Which of 9 crystals of space group P4/mmm that contain oxygen comes to a longitudinal speed of sound of 6.072 km/s, give or take 0.070 km/s? To find out, PBE calculations in VASP are run for one candidate at a time. The table below lists the mean nearest-neighbour distance for each candidate, taken from earlier calculations.

\begin{tabular}{lr}
\hline
candidate & mean nearest-neighbour distance (Å) \\
\hline
ZrHfGe2O6 & 2.22 \\
GaPb2SbO6 & 2.13 \\
SrZrAl2O6 & 2.00 \\
Sr2ZrSnO6 & 2.23 \\
Sr2ZrPbO6 & 2.27 \\
NaLaTi2O6 & 2.10 \\
NaLaZr2O6 & 2.23 \\
CaCuO2 & 2.09 \\
SrHf2SnO6 & 2.24 \\
\hline
\end{tabular}

Earlier results for crystals of space group P4/mmm that contain oxygen point to a tendency for the longitudinal speed of sound to be lower when the mean nearest-neighbour distance is larger, and the search makes use of this.

Starting with Sr2ZrSnO6, the calculation gives 6.876 km/s.

That is too high, so a crystal with a larger mean nearest-neighbour distance is chosen next: Sr2ZrPbO6, whose mean nearest-neighbour distance is 2.27 Å. It gives 6.026 km/s.

The result lies within the allowed deviation from the target, and this crystal ends the search.